Goal: a volume per atom of 16.66 Å³ (within 0.05 Å³) for Cu2AgSn (Heusler), reached by changing the biaxial strain in the (111) plane. Calculations were done with PET-MAD-S 1.6 in UPET 0.3.1. The possible settings were 0, +1.5, +3 and +4.5 %, and runs were restricted to these.

The search began at 0 %. The result was 15.66 Å³. Because stretching a crystal usually gives it more volume and the last result was too low, the next setting followed directly: +1.5 %. Its run gave 15.98 Å³. Drawing a straight line through the last two results put the target near +4.7 %. The closest setting we could use was +4.5 %. It gave 16.68 Å³. It lay within the tolerance, and the search stopped there.

The table below lists every run in the order it was carried out.

| strain (%) | volume per atom (Å³) |
|---|---|
| 0 | 15.66 |
| 1.5 | 15.98 |
| 4.5 | 16.68 |